This part looks for the share of In replaced by Al that gives Ga5In3As8 (Cm) a density of 4.928 g/cm³, within 0.040 g/cm³. All runs use r2SCAN in VASP 6.6.1. Calculations are only available at the following settings: 0, 33.3, 66.7 and 100 %.

The first run, at 0 %, gives 5.402 g/cm³. A first run at the outermost setting gave a value that was too high. The only way to go from there is toward the other end, so we tried 66.7 % next and got 4.944 g/cm³. That is within the tolerance, so the search stops here.